To find which of 12 crystals that contain tin had a density of 5.557 g/cm³ (tolerance 0.060 g/cm³), I calculated the density candidate by candidate using VASP with r2SCAN+rVV10.

I already had the mean atomic mass for all candidates:

```
candidate,structure,mean atomic mass (u)
Sn3TeSe5,R3,97.62
NbMoSn2Se3S5,Cm,68.62
Ge4Sn4Se7S,P1,84.39
WSn2Se3S3,P3m1,83.82
GeSnTeS,R3m,87.75
Ga2Sn2Te5,P-3m1,112.76
Si2SnO6,C2,30.10
Ge11Sn5,Pm,87.03
SnSeS,P-3m1,76.58
GeSnO2,I4mm,55.83
SnTe2,P6_3mc,124.64
CdGe2SnO7,C2,44.40
```

For crystals that contain tin, a higher mean atomic mass had mostly gone with a higher density in earlier results. I chose candidates with that in mind.

The first candidate was SnSeS, and its density came out as 5.161 g/cm³. The result fell short, so the next pick was GeSnTeS, which has a higher mean atomic mass (87.75 u). That gave 5.573 g/cm³. The result was within the tolerance, so the search among the crystals ended here after two runs.